We look for the pressure that gives TaGeSnC (Pmm2) a lattice parameter b of 3.650 Å, to within 0.020 Å. Each run is a PBE calculation in VASP. Only a limited set of settings is available. It consists of 0, 5, 10, 15 and 20 GPa.

The first run, at 0 GPa, gives 3.751 Å. We know that pressure usually shortens the lattice parameters. The current value is too high. This points to 10 GPa as the next setting. The result is 3.659 Å. This is within the tolerance. The search ends.